### A screen of crystals that contain arsenic by effective hole mass

Among 12 crystals that contain arsenic, the search looks for one with an effective hole mass of 0.290 mₑ (within 0.030 mₑ). Each candidate is calculated separately with PBE+D3(BJ) in VASP. The following table collects the band gap of the candidates, as found in earlier calculations.

| candidate | structure | band gap (eV) |
|---|---|---|
| As2SeSI2 | Pmn2_1 | 1.1 |
| LiAsO2 | P4mm | 1.2 |
| As2SeS2 | Cm | 0.7 |
| Li2As3 | C2/m | 0.5 |
| Al4Sb3As | P-43m | 0.8 |
| Mg4AsI5 | I4/mmm | 1.0 |
| Sc4SbAs3Te4Se8 | R3m | 0.3 |
| Al4As3P | Cm | 1.4 |
| Al4Ga2Sb3As3 | Pm | 0.4 |
| Sb2AsPS6 | Cm | 1.2 |
| GaAs | zinc blende | 0.4 |
| AgAsH4O4 | P2/m | 1.0 |

The choice of candidates is guided by earlier results for crystals that contain arsenic. In these, a larger band gap has mostly come with a larger effective hole mass.

1. First, Al4Ga2Sb3As3 is calculated. Its effective hole mass is 0.134 mₑ.
2. Too low, so the next choice is As2SeS2, whose band gap is larger (0.7 eV). The result is 0.273 mₑ.

This crystal fits the search, and no further candidates are needed.